Sought is the share of Cl replaced by Br that brings the volume per atom of TiCl4 (P2/c) to 26.55 Å³, to within 0.20 Å³, as calculated with PBE+D3(BJ) in VASP. At settings other than 0, 37.5, 50, 75 and 100 %, no runs are possible.

At 75 %, the first run gives 28.32 Å³. The result lies above the target. To find the direction, a second run is made at 100 %: 29.30 Å³. By a linear estimate from the last two runs, the target lies near 30 %. The closest setting available, 37.5 %, gives 26.65 Å³. Result: 37.5 %, where the value is 26.65 Å³. It took three runs to get there.